# Target volume per atom of AlGa2SbAs2 (Cm): scan over biaxial strain in the (001) plane

The task was to find the biaxial strain in the (001) plane at which the volume per atom of AlGa2SbAs2 (Cm) reached 24.21 Å³, within 0.06 Å³. This was answered with calculations using PBEsol in GPAW. Runs were limited to -2, -1, 0, +1 and +2 %, and the answer was sought among these settings only.

At 0 %, the first calculation gave 24.79 Å³. Because stretching a crystal usually gives it more volume, a value that was too high pointed towards −2 %. The run at −2 % gave 24.19 Å³. That result was close enough to 24.21 Å³, so the search stopped after two runs.